### Searching films with (10-10) faces that contain sulfur for a given band gap

Which of 9 films with (10-10) faces that contain sulfur has a band gap of 1.86 eV, within 0.08 eV? Candidates are calculated one at a time, using PBEsol in the unnamed code. Known values of the mean nearest-neighbour distance, from earlier calculations, are as follows:

| candidate | crystal structure | film | mean nearest-neighbour distance (Å) |
|---|---|---|---|
| PbSnS2(10-10) | R-3m | 5.9 Å | 2.6323 |
| Mg2SnS3(10-10) | P-3m1 | 6.6 Å | 2.4322 |
| Al2S3(10-10) | R-3c | 3.5 Å | 2.2809 |
| In2S3(10-10) | R-3c | 5.7 Å | 2.4224 |
| Zr4SeS3(10-10) | – | 12 Å, Se at the surface | 2.5743 |
| Zr4S3N(10-10) | – | 12 Å, N at the surface | 2.4680 |
| Sn3Te2S(10-10) | P-3m1 | 7.5 Å | 2.7999 |
| MgCd5SeS5(10-10) | P31m | 18.6 Å | 2.4831 |
| Pb2SeS(10-10) | R-3m | 3.7 Å | 2.6954 |

Earlier results for films with (10-10) faces that contain sulfur show a trend. Those with a larger mean nearest-neighbour distance mostly have a smaller band gap. This guides the choice. First up: Zr4SeS3(10-10), with a calculated band gap of 0.00 eV. That is too low. The next candidate has a smaller mean nearest-neighbour distance: Al2S3(10-10), at 2.2809 Å. It gives 2.89 eV. Linear estimate for the mean nearest-neighbour distance: about 2.3855 Å. Nearest remaining candidate: In2S3(10-10), at 2.4224 Å. Result: 1.90 eV. The result matches 1.86 eV. This crystal is the answer.